Searching for a wanted band gap across crystals of two elements

We have 9 crystals of two elements, and we want to find one with a band gap of 4.19 eV, within 0.20 eV. The band gap is calculated with revPBE in Quantum ESPRESSO 7.5, one candidate at a time. The crystal structures used here were relaxed beforehand with a different method, PBEsol. To guide the search, we can use the mean atomic mass, which is known for all candidates. Here it is:

| candidate | structure | mean atomic mass (u) |
|---|---|---|
| SnO2 | P3_121 | 50.24 |
| Ta2S5 | Pmmn | 74.60 |
| PdRh | P4/mmm | 104.66 |
| WN | P6_3mc | 98.92 |
| ZrO2 | P4_2/nmc | 41.07 |
| SnO2 | P4_2/nmc | 50.24 |
| SiO2 | P3_221 | 20.03 |
| Ge2Sn | C2/m | 87.99 |
| In2O3 | R-3c | 55.53 |

Earlier calculations on crystals of two elements show a trend that guides our choice: crystals of this kind with a higher mean atomic mass mostly have a smaller band gap.

First we take Ta2S5, for which the band gap is 0.77 eV.

Too low, so next comes SiO2 with a lower mean atomic mass of 20.03 u, giving 6.06 eV.

Joining the last two results with a straight line points to a mean atomic mass near 39.32 u. We choose ZrO2, whose mean atomic mass of 41.07 u is closest, and get 4.11 eV.

This lies close enough to 4.19 eV, so the search ends with this crystal after three runs.